The strain along [100] under uniaxial stress at which the band gap of SrHfO3 (I4/mcm) reaches 3.980 eV, within 0.007 eV, was determined from PBE calculations performed with VASP. The search is limited to the values 0, +0.75, +1.5 and +2.25 %, at which calculations can be performed.

The search was started at 0 %, where 4.067 eV was found. The first run sat at the edge of the available settings and exceeded the target. The search therefore moved inward to +0.75 %, where the result was 4.021 eV. From a straight line through the two most recent points, the target is expected at about +1.42 %. The run at +1.5 %, the nearest available setting, yielded 3.977 eV. The deviation from the target of 3.980 eV is smaller than the tolerance, and the search was stopped at this point.

The following table collects every run described in this section, in the sequence in which it was carried out.

```
strain (%)  band gap (eV)
0                   4.067
0.75                4.021
1.5                 3.977
```